# Dependence of the mean nearest-neighbour distance of HfNiSiGe (Pm) on biaxial strain in the (001) plane

For HfNiSiGe (Pm), the biaxial strain in the (001) plane yielding a mean nearest-neighbour distance of 2.4745 Å to within 0.0010 Å is sought. PET-OMat-S calculations with UPET are used for this purpose. The accessible settings were limited to -2.4, -1.2, 0, +1.2 and +2.4 %, and no intermediate values were considered.

A value of 2.4629 Å results from the initial calculation at -1.2 %.

The current value was too low. Given that stretching a crystal usually moves its atoms apart, a run at 0 % was carried out, and 2.4691 Å was found.

The target is estimated at roughly +1.0 % by a straight line through the last two points. The calculation is performed at the nearest available setting, +1.2 %, giving 2.4740 Å.

The target of 2.4745 Å is thus met within the tolerance, and no further runs were required.